**Which biaxial strain in the (001) plane gives Al5B2P7 (Imm2) the wanted density**

Using PET-OMat-S+D3(BJ) in UPET 0.3.1, I searched for the biaxial strain in the (001) plane at which Al5B2P7 (Imm2) has a density of 2.456 g/cm³, to within 0.006 g/cm³. The available runs cover -1.5, 0, +1.5 and +3 % and nothing in between.

The run at 0 % comes out at 2.542 g/cm³.

At this point the value was too high, and it is known that stretching a crystal usually lowers its density. Following that, I tried +3 %, which gave 2.460 g/cm³.

That is close enough, so no further runs were needed.